## Adjusting the biaxial strain in the (001) plane to reach a set mean nearest-neighbour distance in Ti4Nb4C5 (Cm)

To establish the biaxial strain in the (001) plane that gives Ti4Nb4C5 (Cm) a mean nearest-neighbour distance of 2.141 Å (tolerance 0.001 Å), a series of PET-OMat-S calculations was performed with UPET 0.3.1. Runs are available at 0, +1.2, +2.4 and +3.6 % and at no other settings.

An initial calculation at +1.2 % returned 2.149 Å. The current result was too high, and given that stretching a crystal usually moves its atoms apart, the appropriate next setting was 0 %. This run returned 2.141 Å. The result is within the tolerance, and no further runs were needed. In total the search took two runs.